Target: an elastic constant C11 of 151.32 GPa, within 6.00 GPa, among 8 crystals with the rock-salt structure that contain phosphorus. Each candidate is calculated separately with MACE-MPA-0 in MACE. For each candidate, the mean nearest-neighbour distance from earlier calculations is as follows.

```
candidate	mean nearest-neighbour distance (Å)
PrP	2.9736
ScP	2.6564
InP	2.7633
TiP	2.4644
YP	2.8347
LaP	3.0287
NbP	2.4768
GaP	2.5624
```

Trend for crystals with the rock-salt structure that contain phosphorus from earlier results: larger mean nearest-neighbour distance, mostly lower elastic constant C11. The search follows this trend. The search begins with PrP, for which the calculated elastic constant C11 is 177.22 GPa. Since the result exceeds the target, the search turns to LaP, whose mean nearest-neighbour distance is larger, at 3.0287 Å. Its result is 149.84 GPa. This is within the tolerance of the target, so this crystal is the one sought.